The aim of this series is to determine at which biaxial strain in the (0001) plane the volume per atom of LiOsO3 (R-3c) reaches 9.64 Å³, within 0.01 Å³. Calculations with PBEsol in SIESTA 5.4.2 are used to answer this. Runs are possible at -1.5, -0.75, 0, +0.75 and +1.5 % and at no other settings.

The initial run was made at 0 % and produced 9.75 Å³. It is established that stretching a crystal usually gives it more volume. Given that the value so far is too high, the next setting to examine is -1.5 %, and its result is 9.64 Å³. The result is within the tolerance, so no further runs are required.